Finding the right minimum direct gap among crystals of space group I-4m2 that contain phosphorus

The aim here is to find, among 10 crystals of space group I-4m2 that contain phosphorus, one with a minimum direct gap of 0.71 eV to within 0.05 eV. Each candidate is calculated in turn using LDA (VWN) in FLEUR. The crystal structures had been relaxed beforehand with PBEsol.

The candidates and their known mean atomic mass are as follows.

```
candidate  mean atomic mass (u)
Ga4InP5                    54.9
Ga2InP3                    57.9
Al2BAsP2                   33.6
Ga3SbP2                    65.5
Al3AsP2                    36.3
Al2GaP3                    36.1
AlIn2AsP2                  65.6
Al2InP3                    43.6
GaIn2AsP2                  72.7
Al2GaAsP2                  43.4
```

The choice is guided by earlier results for crystals of space group I-4m2 that contain phosphorus: those whose mean atomic mass is higher mostly have a minimum direct gap that is smaller.

Starting with Al2GaP3, the calculation gives 1.70 eV. That is too high, so we turn to a crystal with a higher mean atomic mass: Ga2InP3, whose mean atomic mass is 57.9 u. It gives 1.02 eV. The last two results, joined by a straight line, suggest a mean atomic mass of about 67.8 u. The closest remaining match is AlIn2AsP2, with 65.6 u, giving 0.73 eV. This is the crystal we were looking for, so the search stops here.